We search for the biaxial strain in the (0001) plane that sets the minimum direct gap of WMo3Se3S5 (P3m1) to 1.31 eV within 0.02 eV. Each run uses PBEsol in Quantum ESPRESSO 7.5. Structural relaxation preceded these calculations and used PBE+D3(BJ). Calculations are available only at -1.6, -0.8, 0, +0.8 and +1.6 %.

Our first run uses 0 % and returns 1.40 eV. This is above the target. We probe a second setting, +0.8 %, to find the trend. The result is 1.31 eV. With this result inside the tolerance, the search stops.